## Locating a wanted volume per atom among crystals of space group F-43m that contain silver

Here the question is which of 10 crystals of space group F-43m that contain silver reaches a volume per atom of 14.1 Å³, within 0.2 Å³. We answer it by calculating one candidate after another with PBE in SIESTA.

Each candidate's mean atomic mass is known in advance, as the following table shows.

| candidate | mean atomic mass (u) |
|---|---|
| Cu2AgBi | 110.99 |
| NiCuAgSn | 87.20 |
| Li2AgBi | 82.68 |
| Cu2AgSn | 88.42 |
| MgGaAgPt | 99.24 |
| LuYAgOs | 140.49 |
| AlNiAgRu | 73.65 |
| AlCu2Ag | 65.49 |
| InCu2Ag | 87.45 |
| AlNiCuAg | 64.27 |

The choice follows a trend from earlier results for crystals of space group F-43m that contain silver: those with a higher mean atomic mass mostly have a larger volume per atom.

The search starts with LuYAgOs, whose volume per atom comes out at 20.7 Å³. The value lies above the target, and Li2AgBi, with a lower mean atomic mass of 82.68 u, comes next. The calculation yields 20.0 Å³. That is too high, so the next candidate has a lower mean atomic mass: AlNiCuAg, at 64.27 u. It gives 13.7 Å³. The linear estimate from the two latest results points to a mean atomic mass near 65.44 u. The closest remaining candidate is AlCu2Ag, at 65.49 u, which yields 14.0 Å³. This crystal fits the target of 14.1 Å³, and the search concludes after four runs in total.